At which biaxial strain in the (0001) plane does the volume per atom of CsMgCl3 (P6_3/mmc) come to 30.6 Å³, within 0.1 Å³? This question is answered here with PBE calculations in VASP. Only the settings -0.5, 0, +0.5 and +1 % were available for the runs.

The search begins at 0 %, where the result is 30.1 Å³. Physics gives a clear hint here: stretching a crystal usually gives it more volume. With the value too low, the next setting to try was +0.5 %, and it produced 30.3 Å³.

A linear estimate from the last two runs puts the target near +1.25 %, so I chose the nearest available setting, +1 %, where the result is 30.6 Å³. Finally, +1 % gives 30.6 Å³, meeting the target of 30.6 Å³ after three runs.